# Determination of the pressure required for a given density of TiAl (P4/mmm)

Calculations with PBEsol, carried out in GPAW, are used to find the pressure at which TiAl (P4/mmm) has a density of 4.079 g/cm³, to within 0.020 g/cm³. At settings other than 0, 1.5, 3 and 6 GPa, no runs could be done.

Starting at 0 GPa, one obtains 3.938 g/cm³. The current result is too low, and pressure raises the density. This fixes the side on which the next setting is chosen. At 3 GPa the calculation gives 4.032 g/cm³. Since the result moved toward the target without reaching it, the next run is made further on, at 6 GPa. It yields 4.120 g/cm³. Between the adjacent settings 3 GPa and 6 GPa the result passes the target of 4.079 g/cm³ without either value lying within the tolerance. The nearest result is that of 6 GPa, 4.120 g/cm³. Interpolating linearly, the target would be reached at about 4.6 GPa.